Among 12 sheets that contain selenium, a crystal with a minimum direct gap of 0.90 eV, within 0.04 eV, is sought. Each minimum direct gap comes from an LDA calculation in SIESTA 5.4.2, done one candidate after another.

Values of the mean nearest-neighbour distance from earlier calculations are collected below for all candidates.

```
candidate,form,mean nearest-neighbour distance (Å)
Sb2TeSe2,single layer,2.9056
Sb4Te5Se,2 layers,3.0015
GaIn3Te2Se2,2 layers,2.6306
Sc2Te2Se,single layer,2.7436
SnSeS,4 layers,2.6367
BiSb3Te3Se3,single layer,2.8721
Mo2SeS3,2 layers,2.4097
Pt3Se5S,single layer,2.4630
Bi2Te2Se,3 layers,3.0451
Ga2TeSe,"turned 180°, Te over a hollow",2.4909
Pt2SnSe3S3,2 layers,2.4404
WMoSe2S2,3 layers,2.4321
```

For sheets that contain selenium, earlier results indicate that the minimum direct gap is mostly smaller where the mean nearest-neighbour distance is larger, which informs the choice of candidate. Starting with Sb4Te5Se, the minimum direct gap comes out as 0.38 eV. Since the result is too low, GaIn3Te2Se2 is chosen for its smaller mean nearest-neighbour distance (2.6306 Å). It gives 0.91 eV. At 0.91 eV, GaIn3Te2Se2 meets the target. In total, two runs were made.